Finding the pressure that gives GaInTe2 (I4/mcm) a chosen lattice parameter a

At which pressure does the lattice parameter a of GaInTe2 (I4/mcm) reach 8.038 Å, within 0.020 Å? This section answers the question with r2SCAN+rVV10 calculations in the unnamed code. The runs can only be made at the following settings: 0, 1, 2 and 4 GPa.

A first calculation at 2 GPa yields 8.199 Å. We know that pressure usually shortens the lattice parameters. With the current value too high, this points to 4 GPa as the next setting, which gives 8.045 Å. This is within the tolerance, so the search ends after two runs.